Search over biaxial strain in the (0001) plane for Mg3CdTeS3 (P3m1): the minimum direct gap should come to 2.25 eV within 0.01 eV. Calculations: GLLB-SC, GPAW 26.7.0. Before the calculations, each structure was relaxed using r2SCAN. Only the settings -1, 0, +1 and +2 % are open for runs.

Starting at 0 %, the result is 2.16 eV. The value is below the target, and the direction is not yet known. Second run at +2 % gives 2.32 eV. The last two points put the target near +1.1 % on a straight line. Run at +1 %, the nearest available, gives 2.25 eV. That is near enough to 2.25 eV, so the search ends after three runs.